At which biaxial strain in the (010) plane would the minimum optical phonon frequency of SnSiO4 (Cmmm) come to 123 cm⁻¹, within 5 cm⁻¹? This was determined by PBEsol calculations in VASP. Only the settings -1.2, 0, +1.2 and +2.4 % were available for the runs.

The first run, at 0 %, gave 135 cm⁻¹.
Being too high, the first result alone did not indicate which way to move. A second run at +2.4 % gave 168 cm⁻¹.
A straight line through the last two runs reached the target at about -0.9 %. The nearest setting available was -1.2 %, which gave 109 cm⁻¹.
The workflow stopped without success. Neither -1.2 % nor 0 %, adjacent among the available settings, gave a result within the tolerance, although the target of 123 cm⁻¹ lay between them. 0 % was the closer, giving 135 cm⁻¹. A linear estimate put the matching setting at about -0.6 %.